Minimum direct gap across sheets that contain gallium: finding a match to the target

The aim is to find, among 11 sheets that contain gallium, a crystal whose minimum direct gap is 1.72 eV to within 0.06 eV. Each candidate is calculated in turn with PBE+D3(BJ) using the unnamed code. From earlier calculations, the mean nearest-neighbour distance of each candidate is already known:

| candidate | form | mean nearest-neighbour distance (Å) |
|---|---|---|
| GaIn3Se4 | 2 layers | 2.587 |
| GaInSe2 | turned 180°, Se over Ga | 2.571 |
| GaIn2Se3 | 2 layers | 2.529 |
| GaInTeSe | 3 layers | 2.638 |
| GaInSeS | 2 layers | 2.507 |
| Ga6TeSe3S2 | single layer | 2.441 |
| GaIn3Se3S | 2 layers | 2.542 |
| Li3AlGa2S6 | 3 layers | 2.325 |
| GaTeCl | 3 layers | 2.353 |
| GaSe | turned 180°, Se over Se | 2.460 |
| Ga3TlGe4Te4 | single layer | 2.547 |

For sheets that contain gallium, earlier results show that the minimum direct gap is mostly smaller where the mean nearest-neighbour distance is larger, so the search follows that trend. For the first candidate, Ga6TeSe3S2, the calculated minimum direct gap is 1.98 eV. The result is too high, so a crystal whose mean nearest-neighbour distance is larger comes next. That is GaInSeS (2.507 Å), which gives 1.26 eV. From a straight line through the last two points, the target should lie at a mean nearest-neighbour distance of around 2.465 Å. GaSe, at 2.460 Å, is the closest of those left and gives 1.73 eV. This is the crystal we were looking for, so the search stops here.